We determine the pressure at which Sr2ZrNbO6 (P4/mmm) attains a mean nearest-neighbour distance of 2.2073 Å to within 0.0010 Å, using PBE in the unnamed code. Calculations are available only at 0, 1.5, 3, 4.5 and 6 GPa.

Starting from 3 GPa, the calculation gives 2.2006 Å. The value obtained so far is too low. It is known that pressure usually brings the atoms closer together, so the search moves to 1.5 GPa and obtains 2.2067 Å. No further adjustment is required, as this result meets the tolerance.